Take 11 crystals that contain aluminium. We look for an electronic permittivity of 6.13, with a tolerance of 0.20. We calculate one crystal after another with PBEsol in VASP.

We start from what earlier calculations give us. That is the band gap of every candidate, listed below.

<table>
<tr><th>candidate</th><th>band gap (eV)</th></tr>
<tr><td>GaAlN2 (Pmc2_1)</td><td>2.98</td></tr>
<tr><td>Ba2TaAlO6 (Fm-3m)</td><td>3.57</td></tr>
<tr><td>Mg2AlGa3O8 (R-3m)</td><td>3.48</td></tr>
<tr><td>YAlS3 (R-3c)</td><td>1.33</td></tr>
<tr><td>AlF3 (ReO3 type)</td><td>7.56</td></tr>
<tr><td>AlIn2Si3C3N3 (P31m)</td><td>2.27</td></tr>
<tr><td>LuMgAlO4 (I4mm)</td><td>1.55</td></tr>
<tr><td>Al4GaInP6 (P3m1)</td><td>1.05</td></tr>
<tr><td>AlGaO3 (R32)</td><td>4.01</td></tr>
<tr><td>Sc2AlInN4 (Cm)</td><td>1.25</td></tr>
<tr><td>AlB4P4N (R3m)</td><td>0.96</td></tr>
</table>

Among crystals that contain aluminium, earlier results link the two properties. A larger band gap mostly comes with a lower electronic permittivity. That guides the next choice.

1. Take Mg2AlGa3O8 first. It gives 3.53.
2. That is too low. So we want a crystal whose band gap is smaller. We take YAlS3, with a band gap of 1.33 eV. It gives 8.26.
3. Fit a line through the two latest results. It suggests a band gap of roughly 2.30 eV. Among the rest, AlIn2Si3C3N3 is closest with 2.27 eV. That gives 6.75.
4. Use the last two results for a linear estimate. It gives a band gap near 2.66 eV. The best match left is GaAlN2, at 2.98 eV, which gives 5.12.

Look at the window first. By our rule and the results, the band gap we want sits between 2.27 eV and 2.98 eV. Now look at what is left to try. Nothing untried lands between those two values. The nearest result came from AlIn2Si3C3N3, with 6.75.